Out of 13 crystals that contain antimony, which one has a density of 5.9 g/cm³ within 0.2 g/cm³? Candidates are calculated one at a time with r2SCAN in VASP to answer this. Below are the candidates together with their mean atomic mass, which is known already.

| candidate | structure | mean atomic mass (u) |
|---|---|---|
| NiSb | CsCl type | 90.2 |
| In4SbAs3 | Pm | 100.7 |
| Al3SbP2 | I-4m2 | 44.1 |
| YSb | zinc blende | 105.3 |
| Ga4Sb3P | Pmm2 | 84.4 |
| InSb2 | rutile | 119.4 |
| InSb | rock salt | 118.3 |
| ZnSb2C | P-4m2 | 80.2 |
| Si3Sb | Cu3Au type | 51.5 |
| Al3Sb2P | Imm2 | 59.2 |
| InSb3 | Cu3Au type | 120.0 |
| LaAuSb2 | P4/nmm | 144.8 |
| Ga2SbAs | I-42d | 84.0 |

The choice of candidates is guided by earlier results for crystals that contain antimony, in which a higher mean atomic mass has mostly gone together with a higher density. For the first candidate, Al3SbP2, the calculated density is 3.2 g/cm³. The result is too low, so a crystal whose mean atomic mass is higher comes next. That is NiSb (90.2 u), which gives 8.9 g/cm³. Drawing a straight line through the two most recent results suggests a mean atomic mass near 65.9 u, so the next candidate is Al3Sb2P, with 59.2 u, which yields 3.8 g/cm³. From a straight line through the last two points, the target should lie at a mean atomic mass of around 72.0 u. ZnSb2C, at 80.2 u, is the closest of those left and gives 6.1 g/cm³. This is the crystal we were looking for, so the search stops here.